**Which of the crystals of three elements meets an effective electron mass target**

One candidate at a time, the effective electron mass is calculated with r2SCAN in VASP until one of 10 crystals of three elements gives 1.1 mₑ within 0.1 mₑ. Structures: relaxed with LDA before these calculations.

Known minimum direct gap per candidate, taken from previous calculations:

| candidate | minimum direct gap (eV) |
|---|---|
| SiTe2O6 (P2_1/c) | 4.2 |
| HfGeO4 (Pc) | 4.6 |
| Ge5SnN8 (I-4) | 2.2 |
| MgZnSe2 (R3m) | 2.4 |
| Mg3ZnSe4 (P4/mmm) | 1.4 |
| GaIn2Sb3 (Imm2) | 0.3 |
| SiGe5N8 (I-4) | 3.1 |
| Ag4WO4 (I4/mmm) | 1.2 |
| Li2LuCl5 (I4/m) | 5.5 |
| In2AsP (P3m1) | 0.7 |

Guide for the search: in crystals of three elements, earlier results pair a larger minimum direct gap mostly with a larger effective electron mass.

1. First candidate: SiGe5N8, with an effective electron mass of 0.3 mₑ.
2. A larger minimum direct gap should raise the result. Candidate Li2LuCl5 (5.5 eV) gives 1.1 mₑ.

This crystal is the one sought. Search complete.